Calculations with PET-OMAD-S in UPET are used to find at which biaxial strain in the (001) plane the mean nearest-neighbour distance of Si5SnC6 (Cm) comes to 1.888 Å, within 0.001 Å. Only the settings -1.2, 0, +1.2 and +2.4 % can be used.

The search begins at 0 %, which gives 1.898 Å.
The value so far is too high. Since stretching a crystal usually moves its atoms apart, the next setting is −1.2 %. It gives 1.888 Å.
The result meets the target of 1.888 Å within the tolerance. The search ends after two runs.